In this exercise, we look for the strain along [001] under uniaxial stress at which NaZnP (P4/nmm) has a band gap of 1.22 eV, to within 0.01 eV. The calculations use r2SCAN in Quantum ESPRESSO. Before these calculations, all structures were relaxed with PBEsol. In this exercise, calculations are limited to -3, -1.5, 0, +1.5 and +3 %.

We start at +3 % and get 1.42 eV.

Our first run sat at the end of the range of settings, and its value came out too high. Only settings on one side remain, so we try 0 % next, which gives 1.29 eV.

Drawing a straight line through the last two results, we expect the target at about -1.6 %. We run at the closest available setting, -1.5 %, and get 1.22 eV.

This lies within the tolerance of the target, so no further runs are needed.

All runs so far are summarised below, listed in the order in which they were made.

| strain (%) | band gap (eV) |
|---|---|
| 3 | 1.42 |
| 0 | 1.29 |
| -1.5 | 1.22 |